The search described below seeks the biaxial strain in the (100) plane at which CdHgTeS (P2) has an effective hole mass of 0.623 mₑ, within 0.007 mₑ, with every run done with PBE in CP2K 2026.2. Runs are available at -1.5, 0, +1.5 and +3 % and at no other settings, which means the setting in question can only be one of these.

Starting at 0 %, the calculation gives 0.538 mₑ. Since the value is too low and one run cannot indicate the direction, a second calculation is carried out at -1.5 %, with a result of 0.471 mₑ. A straight line through the last two runs reaches the target at about +1.9 %, so the nearest available setting, +1.5 %, is taken next and gives 0.568 mₑ. A linear estimate from the last two results places the target near +3.2 %. The closest setting available is +3 %, where the value is 0.619 mₑ. This satisfies the tolerance, and the search is complete.